For Si3Ge3N8 (Pm), the task is to tune the biaxial strain in the (100) plane until the strain normal to the plane is -0.904 %, within 0.100 %. Each setting is calculated with PET-OMat-S in UPET. Only the settings -1.5, -0.75, +0.75 and +1.5 % are available for runs.

At -1.5 %, the starting point, the result is 1.141 %.

Our current value was too high. Physics helps here: a crystal that is stretched in a plane usually gets thinner across it. That fixes the side of the next setting, +0.75 %, and the run there gave -0.566 %.

The last two runs define a straight line that crosses the target at about +1.20 %. At +1.5 %, the closest setting we can use, the result is -1.128 %.

The search ends without a match. The target, -0.904 %, falls between the results for the neighbouring settings +0.75 % and +1.5 %, and both lie outside the tolerance. We report +1.5 %, with -1.128 %, as the closest. A linear interpolation suggests the target would be reached at about +1.20 %.